### Which of the crystals that contain gallium has the wanted minimum direct gap

This section searches 14 crystals that contain gallium for one with a minimum direct gap of 0.4 eV. A deviation of 0.1 eV is allowed. Each candidate is calculated separately with GLLB-SC in GPAW. The structures used here come from an earlier relaxation with PBE+D3(BJ).

The mean atomic mass does not need to be calculated. The table lists it for every candidate.

| candidate | structure | mean atomic mass (u) |
|---|---|---|
| Ga2In6Se5S3 | P3m1 | 82 |
| GaTe | C2/m | 99 |
| GaIn3Te4 | P3m1 | 116 |
| Ga3InS4 | P3m1 | 57 |
| GaIn3Se3S | P3m1 | 85 |
| GaIn3Te2Se2 | Cm | 103 |
| GaInSe2 | P6_3mc | 86 |
| Ga6In6TeSe9S2 | P31m | 84 |
| Ga2SeS | R3m | 63 |
| GaInTeSe | P3m1 | 98 |
| GaTe | P6_3mc | 99 |
| GaInSeS | P3m1 | 74 |
| Ga2SeS | P-6m2 | 63 |
| GaS | P6_3mc | 51 |

We use a trend to guide the search. For crystals that contain gallium, earlier results link a higher mean atomic mass to a smaller minimum direct gap in most cases.

I started with Ga2In6Se5S3. The calculation gives 1.1 eV. The last result is above the target. So I looked for a higher mean atomic mass. GaIn3Te2Se2 has a mean atomic mass of 103 u and gives 0.6 eV. The last two results define a straight line. On this line, the target lies at a mean atomic mass of about 111 u. The next candidate is GaIn3Te4, with 116 u. It gives 0.5 eV. The result lies within the tolerance. This crystal is the answer, found after three runs.